Here 11 crystals that contain carbon are checked one at a time for a minimum optical phonon frequency of 58 cm⁻¹, to within 5 cm⁻¹, using GFN1-xTB in tblite. We have the bulk modulus for all candidates from earlier calculations. They are listed here.

| candidate | structure | bulk modulus (GPa) |
|---|---|---|
| Si6SnC | R3m | 98 |
| Si5Ge4SnC2 | Cm | 92 |
| SiC7 | P-43m | 393 |
| HfTi3C3N | R3m | 231 |
| V4C3N | Pm-3m | 208 |
| Si2Ge3C | P3m1 | 91 |
| Si3Ge2SnC2 | Cm | 112 |
| Si3Ge2PbC2 | Cmm2 | 105 |
| TiSi3C4 | R3m | 191 |
| HfTi3C2N2 | Pmm2 | 220 |
| HfSi4C5 | R3m | 171 |

For crystals that contain carbon, the bulk modulus and the minimum optical phonon frequency have mostly risen together in earlier results. So we pick candidates with that in mind.

1. The first candidate is Si3Ge2SnC2. Its minimum optical phonon frequency comes out at 74 cm⁻¹.
2. That is above the target. A crystal with a lower bulk modulus should help, so Si6SnC (98 GPa) is next, giving 68 cm⁻¹.
3. Since the result is too high, we turn to Si2Ge3C, which has a lower bulk modulus (91 GPa). It gives 58 cm⁻¹.

That matches 58 cm⁻¹ within the tolerance, so this is our crystal.